# Locating a prescribed formation energy within crystals of three elements

Among 11 crystals of three elements, one with a formation energy of −2.61 eV/atom, within 0.10 eV/atom, is wanted. Calculations with PBE+U in VASP 6.6.1 treat one candidate at a time.

For each candidate, the mean atomic mass is known in advance, as listed below.

```
candidate          mean atomic mass (u)
EuGa10Ru2 (Cmcm)                  80.87
Gd2Pt3Ge2 (Pbam)                 149.29
CaV2O5 (Pmmn)                     27.74
MnHgF3 (Cmcm)                     62.50
VAsO5 (P2_1/c)                    29.41
Gd3Ru8C6 (Fmmm)                   79.55
Eu3Ni2Si (Fd-3m)                 100.23
Ba3Mn10O17 (R-3m)                 41.11
SrEu2Au2 (R-3)                   157.10
Eu5Nb4O15 (P-3m1)                 57.14
Ni5CuO8 (R-3m)                    34.64
```

Earlier results for crystals of three elements show that those with a higher mean atomic mass mostly have a higher formation energy. This trend guides the choice of the next candidate. The search starts with Eu3Ni2Si. The result is −0.08 eV/atom. The result exceeds the target. We therefore turn to CaV2O5, whose mean atomic mass of 27.74 u is lower. Its value is −2.81 eV/atom. The straight line through the previous two results points to a mean atomic mass of about 33.05 u. The nearest candidate left is Ni5CuO8, whose mean atomic mass is 34.64 u. The result is −0.98 eV/atom. The value lies above the target. A lower mean atomic mass is called for, and VAsO5, at 29.41 u, gives −1.94 eV/atom. After four runs, the search has not found the wanted crystal. The results and the guiding rule place its mean atomic mass between 27.74 u and 29.41 u, with −2.61 eV/atom as the aim. No untried candidate falls in this interval. The nearest value came from CaV2O5, with −2.81 eV/atom.